# Worked example: which pressure yields the wanted entropy at 298 K for Al2Ru (Fddd)

Exercise: find the pressure for which the entropy at 298 K of Al2Ru (Fddd) equals 20.4 J/(K·mol of atoms) to within 0.1 J/(K·mol of atoms). We use PBEsol, as implemented in Quantum ESPRESSO. Runs are possible only at the settings 0, 2, 4 and 8 GPa.

Start with a run at 0 GPa. This gives 21.8 J/(K·mol of atoms). The first setting lies at the end of the range. Its value is too high. So the search continues on the one side that is left, with 2 GPa. This gives 21.4 J/(K·mol of atoms). A straight line through the last two runs reaches the target at about 7.0 GPa. The nearest available setting is 8 GPa. It gives 20.4 J/(K·mol of atoms). The value matches the target within the tolerance. The search is complete after three runs.